Worked example: tuning the mean nearest-neighbour distance of WS2 (R3m) through the biaxial strain in the (0001) plane

Problem: at which biaxial strain in the (0001) plane does the mean nearest-neighbour distance of WS2 (R3m) reach 2.4098 Å, within 0.0020 Å? We answer this with rev-vdW-DF2 calculations in VASP 6.6.1. Calculations are available only at the following settings: -2.4, -1.2, 0, +1.2 and +2.4 %.

To start, we try -2.4 %, which gives 2.4019 Å.

Physics tells us that stretching a crystal usually moves its atoms apart. With the current value too low, the search moves to -1.2 %, which gives 2.4089 Å.

We have reached the target of 2.4098 Å within the tolerance, so we stop.